## Matching a target band gap among films that contain aluminium

This search uses r2SCAN in the unnamed code to calculate the band gap of 13 films that contain aluminium, one at a time, until one comes to 0.55 eV within 0.09 eV.

For every candidate, earlier calculations provide the mean nearest-neighbour distance, listed below.

| candidate | crystal structure | film | mean nearest-neighbour distance (Å) |
|---|---|---|---|
| NbAl5Ni2(100) | I4/mmm | 5.9 Å | 2.4656 |
| LaAlO3(11-20) | R-3c | 10.7 Å | 1.9710 |
| AlGaAsN(11-20) | P3m1 | 5.3 Å | 2.0093 |
| Al3Cu2(010) | – | 9 Å, Al at the surface | 2.5149 |
| Al5SbAs3P(11-20) | R3m | 6.1 Å | 2.4307 |
| YAl4N5(100) | C2/m | 17.4 Å | 1.9716 |
| YAlInN3(11-20) | P3m1 | 9.7 Å | 2.0419 |
| AlGaPd16(001) | – | 8 Å, Ga at the surface | 2.6593 |
| GaAlN2(100) | P-4m2 | 7.9 Å | 1.8664 |
| Al2Ru(001) | Fddd | 4.4 Å | 2.5480 |
| ScAl2InO6(001) | P2_1/c | 7.7 Å | 1.8350 |
| AlCu8(110) | I4/mmm | 10.8 Å | 2.5072 |
| Ti2AlO5(001) | Cmcm | 14.5 Å | 1.8574 |

The choice is guided by a trend seen earlier for films that contain aluminium: those with a larger mean nearest-neighbour distance tend to have a smaller band gap.

1. The first candidate is NbAl5Ni2(100), with a band gap of 0.00 eV.
2. Below target. Next is Al5SbAs3P(11-20), chosen for its smaller mean nearest-neighbour distance (2.4307 Å), and it gives 0.40 eV.
3. That is too low, so a crystal with a smaller mean nearest-neighbour distance is next: YAlInN3(11-20), whose mean nearest-neighbour distance is 2.0419 Å. It gives 0.83 eV.

Result: no crystal found. The expected mean nearest-neighbour distance is somewhere between 2.0419 Å and 2.4307 Å, going by the data so far and the rule used to pick candidates. No untried candidate lies in that interval. For reference, the closest value came from Al5SbAs3P(11-20): 0.40 eV.